On the pressure required for a chosen minimum direct gap in KLaSn2O6 (P4/mmm)

We determine the pressure at which the minimum direct gap of KLaSn2O6 (P4/mmm) reaches 5.20 eV to within 0.04 eV, using PBE0@PBE calculations in GPAW. All structures had been optimised with r2SCAN before the present calculations. The settings considered here are limited to 0, 2.5, 5, 7.5 and 10 GPa.

The search begins at 0 GPa, where the value is 4.46 eV. With the extreme setting yielding an insufficient value in the first run, the remaining candidates all lie on a single side. The subsequent calculation at 5 GPa returns 4.86 eV. A linear estimate based on the last two runs places the target near 9.2 GPa. The closest setting available is 10 GPa, which yields 5.22 eV. The result agrees with 5.20 eV to within the tolerance, so the search ends here, after three runs in total.